For Sr2TiMnO6 (P4/mmm), the pressure giving a lattice parameter a of 3.7835 Å within 0.0040 Å is sought by calculation (PBEsol, GPAW 26.7.0). Runs can be set up at 0, 4, 8 and 12 GPa. Intermediate settings are not possible.

Initial setting 8 GPa. Result: 3.8060 Å.

So far the value is too high. The next run uses 12 GPa, chosen because pressure usually shortens the lattice parameters. It gives 3.7837 Å.

The target was 3.7835 Å, and this result is within tolerance. Done.